The question is at which strain along [1-100] under uniaxial stress the volume per atom of MoSi2 (P6_222) reaches 13.34 Å³, within 0.01 Å³. Calculations with PET-OMAD-S in UPET answer it. Calculations are available only at 0, +0.8, +1.6 and +2.4 %, so the answer must be chosen from these settings.

A first calculation at +2.4 % yields 13.40 Å³.

It is known that stretching a crystal usually gives it more volume. The present value is too high, so the search moves to +1.6 % and obtains 13.34 Å³. This agrees with the target of 13.34 Å³ within the tolerance, so the search ends after two runs.